Dependence of the volume per atom of ZnSe (zinc blende) on pressure

This section determines the pressure at which the volume per atom of ZnSe (zinc blende) equals 22.58 Å³ to within 0.03 Å³, using Stillinger-Weber calculations in LAMMPS. Only the settings 0, 0.5, 1 and 2 GPa are accessible to the calculations.

A first calculation at 0 GPa gives 22.77 Å³. The current value is too high. It is known that pressure lowers the volume per atom. The search therefore moves to 1 GPa, which yields 22.42 Å³. Linear estimation from the last two results places the target near 0.54 GPa. The closest setting available is 0.5 GPa, where the value is 22.59 Å³. The target, 22.58 Å³, is thus reached within the tolerance after three runs.